You want to know what biaxial strain in its plane brings the band gap of GaTe (single layer) to 2.08 eV, give or take 0.01 eV. I find out with HSE06@PBE in GPAW. I relaxed the crystal structures beforehand with PBE, a different method from the one behind these values. The available runs cover -0.75, 0, +0.75 and +1.5 %, with nothing in between.

At 0 %, the first run comes out at 2.02 eV. That falls short of the target, but one run alone does not show which way to go. At +1.5 % I get 1.89 eV.

The linear estimate from the last two runs puts the target at about -0.69 %. At -0.75 %, the closest setting I can use, the value is 2.08 eV. It falls within the tolerance, which ends the search after three runs.